We looked for the share of Se replaced by S that brings the ionisation energy of As2Se3 (single layer) to 6.36 eV (tolerance 0.07 eV), calculating with HSEsol in VASP. All structures were relaxed with PBE before these calculations. We can carry out calculations at 0, 33.3, 83.3 and 100 %, and at no other settings.

A first calculation at 0 % yields 6.11 eV. The opening run used the end setting and fell short. Only one side of the range is left to try, so the next run uses 83.3 %, giving 6.56 eV. Drawing a straight line through the last two results suggests about 46 %. The nearest setting we can use is 33.3 %, giving 6.23 eV. The target of 6.36 eV is bracketed by 33.3 % and 83.3 %, which sit next to each other among the settings. Neither result is within the tolerance. 33.3 % is the nearer, at 6.23 eV, and a straight line between the two reaches the target at about 53 %.